The question is which of 9 crystals of space group I4_1/amd has a density of 7.3 g/cm³, within 0.1 g/cm³. Candidates were calculated one after another with MACE-MPA-0 using MACE 0.3.16. Known values of mean atomic mass for the candidates are given in the table.

| candidate | mean atomic mass (u) |
|---|---|
| SnO2 | 50 |
| FeCu | 60 |
| LuNbO4 | 55 |
| VWSi4 | 58 |
| SiO2 | 20 |
| ZnCdO2 | 52 |
| GeO2 | 35 |
| LiFeF4 | 23 |
| MgWO4 | 45 |

Among crystals of space group I4_1/amd, a higher mean atomic mass has been found in earlier results to go mostly with a higher density, and the choice of candidates was guided accordingly.

1. For LuNbO4, the first candidate, the calculation gave 6.4 g/cm³.
2. A crystal with a higher mean atomic mass was needed after this low value, and FeCu, at 60 u, was calculated, giving 8.3 g/cm³.
3. The two most recent results, joined by a straight line, point to a mean atomic mass of roughly 57 u. VWSi4, with 58 u, is the nearest remaining candidate, and its calculation gave 7.3 g/cm³.

The target is met by VWSi4, at 7.3 g/cm³.